# Density of states near the Fermi level of films with (010) faces: screening for a target value

Task: among 11 films with (010) faces, find one with a density of states near the Fermi level of 0.79 states/eV per atom ± 0.03 states/eV per atom. Candidates are calculated one by one with PBE in Quantum ESPRESSO. Values of mean nearest-neighbour distance for the candidates are known from earlier calculations and are given in the following table.

```
candidate,crystal structure,film,mean nearest-neighbour distance (Å)
MoSi2C3(010),Imm2,19.3 Å,1.8807
TiSi(010),Cmmm,12.6 Å,2.6410
TaNbCN(010),Cm,7.5 Å,2.1380
PtIrO4(010),Cmmm,6.5 Å,1.9837
TaW2(010),Fmmm,6.9 Å,2.7460
TiAl2(010),–,"12 Å, Al at the surface",2.7282
Ni2SiGe(010),P2_1/m,3.4 Å,2.2568
Nb2WMo(010),Cmm2,6.9 Å,2.7429
HgPd2Pt(010),C2/m,5.8 Å,2.7304
PdPtSi2(010),Pmc2_1,12.1 Å,2.4164
Mo2C(010),Pbcn,6.1 Å,2.0731
```

For films with (010) faces, a larger mean nearest-neighbour distance has mostly been found together with a higher density of states near the Fermi level in earlier results. The next candidate was selected on this basis. HgPd2Pt(010) is calculated first: 1.28 states/eV per atom. Since the result is too high, Mo2C(010) follows, its mean nearest-neighbour distance being smaller at 2.0731 Å. It gives 0.78 states/eV per atom. This matches the target within the tolerance, and the search ends with this crystal.